## Finding a crystal with a chosen minimum direct gap among crystals that contain gallium

The question is which of 9 crystals that contain gallium has a minimum direct gap of 0.28 eV, within 0.06 eV. I calculate the minimum direct gap for one candidate at a time with WC in SIESTA. I took the crystal structures from a previous relaxation with r2SCAN.

The mean atomic mass is already known for each candidate:

```
candidate   structure  mean atomic mass (u)
GaIn3P4           R3m                    67
Sc2GaInN4        Cmmm                    41
GaIn4As2P3       Imm2                    77
ScGaN2           C2/m                    36
Na3GaF6         Fm-3m                    25
Sc3AlGaN5        I4mm                    30
Al2Ga3InN6         Cm                    38
GaAlAs2           R3m                    62
Al2GaIn2P5        R3m                    51
```

Among crystals that contain gallium, a higher mean atomic mass has mostly gone with a smaller minimum direct gap in earlier results. I let this guide my choice.

For the first candidate, GaIn3P4, the result is 0.53 eV. The value is above the target. I move to GaIn4As2P3, whose mean atomic mass is higher (77 u), and obtain 0.23 eV. This crystal is the one I was looking for, so the search ends here.